Problem: at which pressure does the minimum optical phonon frequency of CuScO2 (R-3m) reach 132.3 cm⁻¹, within 0.5 cm⁻¹? Calculations with PBEsol in VASP answer this. Runs can be done only at 0, 2.5, 5 and 7.5 GPa.

Starting at 0 GPa, the result is 134.7 cm⁻¹. At the outermost setting the value was already too high. The remaining settings therefore all lie on one side, and 2.5 GPa comes next, giving 132.2 cm⁻¹. Since this lies within the tolerance of the target value, no further runs are needed.